For GaAlP2 (P3m1), the pressure yielding a minimum direct gap of 1.552 eV to within 0.005 eV is sought. PBE calculations with SIESTA 5.4.2 are used for this purpose. Calculations were restricted to 0, 0.5, 1 and 2 GPa.

The first run, at 0 GPa, gives 1.524 eV.

The value from the first run at an extreme setting was found to be too low, which left settings on one side only. 0.5 GPa was taken next and gave 1.552 eV. This result is within the tolerance, so the search was concluded.